We look for the biaxial strain in the (0001) plane that brings the band gap of GaInS2 (P-6m2) to 0.883 eV, with a tolerance of 0.030 eV, using PBE+D3(BJ) calculations in VASP 6.6.1. Calculations can only be run at the following settings: -1, 0, +1 and +2 %.

A first run at 0 % yields 1.048 eV. The value is too high. A second run, at +1 %, is needed to see which direction helps, and it gives 0.870 eV. This meets the target: at +1 %, the result is 0.870 eV. The search took two runs.